A search over biaxial strain in the (10-10) plane for a given minimum direct gap in Mg3ZnO4 (R-3m)

The aim here is a minimum direct gap of 3.437 eV for Mg3ZnO4 (R-3m), accurate to 0.009 eV, and the setting to vary is the biaxial strain in the (10-10) plane. All runs use PBE+rVV10L in VASP 6.6.1. The structures used here were not relaxed with the same method. They had been relaxed earlier with PBEsol. It is worth stating the constraint explicitly: the only settings available for runs are -2.25, -1.5, -0.75 and 0 %.

The first calculation is done at 0 %. It gives 3.309 eV.
The first run used a setting at one end of the available range, and its value came out too low. Only settings on one side remain, so the next run uses -0.75 %. It gives 3.376 eV.
A straight line through the last two runs reaches the target at about -1.43 %. The nearest available setting is -1.5 %, and it gives 3.433 eV.
The result is close enough to the target of 3.437 eV, and no further runs are needed.